At which shear strain between [001] and [100] does the minimum optical phonon frequency of Sc2AlN3 (Immm) reach 111.07 cm⁻¹, within 2.00 cm⁻¹? PET-OMAD-S calculations in UPET answer this. Only 0, +2.25, +4.5 and +6.75 % are available as settings for the runs.

A first calculation at +4.5 % yields 123.77 cm⁻¹. The value is too high, and with only one run the direction is open, so a second run is made at +2.25 %. Result: 135.01 cm⁻¹. From a straight line through the last two points, the target lies at about +7.0 %. At +6.75 %, the nearest available setting, the run gives 110.73 cm⁻¹. That meets the target 111.07 cm⁻¹ within the tolerance. Search complete after three runs.